**Finding a crystal with the right minimum direct gap among crystals of space group R3m**

Which of these 8 crystals of space group R3m has a minimum direct gap of 1.65 eV? We accept anything within 0.10 eV and check candidates one by one with rSCAN calculations in GPAW.

From earlier calculations, we already know the mean nearest-neighbour distance of each candidate:

| candidate | mean nearest-neighbour distance (Å) |
|---|---|
| KNbSe3 | 2.6250 |
| GaBP2 | 2.0792 |
| Ga2AsP | 2.3947 |
| NaAgIBr | 2.9760 |
| In2AsP | 2.5754 |
| B2SbAs | 2.1191 |
| GaAlN2 | 1.9053 |
| KNbO3 | 2.0438 |

For crystals of space group R3m, earlier results suggest that a larger mean nearest-neighbour distance mostly goes with a smaller minimum direct gap. That tells us which candidate to try.

1. We begin with GaAlN2. The calculation gives 3.23 eV.
2. The result exceeds the target, so a larger mean nearest-neighbour distance is needed. Ga2AsP has 2.3947 Å and gives 1.41 eV.
3. With the value below the target, B2SbAs is tried next for its smaller mean nearest-neighbour distance of 2.1191 Å. The result is 1.63 eV.

This is the one, so we stop the search here.